Finding the thickness of a film with (100) faces that gives TiSi (Cmmm) a chosen mean nearest-neighbour distance

At which thickness of a film with (100) faces does the mean nearest-neighbour distance of TiSi (Cmmm) come to 2.6376 Å, within 0.0020 Å? We answer this with PBEsol calculations in GPAW 26.7.0. The search is limited to the settings 3.6, 5.4, 7.2 and 9 Å.

We start at 3.6 Å. The result is 2.6610 Å. An extreme setting was tried first. The value there is too high. Only one direction is left open. Setting 7.2 Å is run next. It yields 2.6191 Å. Between 3.6 Å and 7.2 Å, the value passes the target. So we run at 5.4 Å. This gives 2.6372 Å. This is within the tolerance. The search ends.

The next table gives each run from this solution in sequence.

| thickness (Å) | mean nearest-neighbour distance (Å) |
|---|---|
| 3.6 | 2.6610 |
| 7.2 | 2.6191 |
| 5.4 | 2.6372 |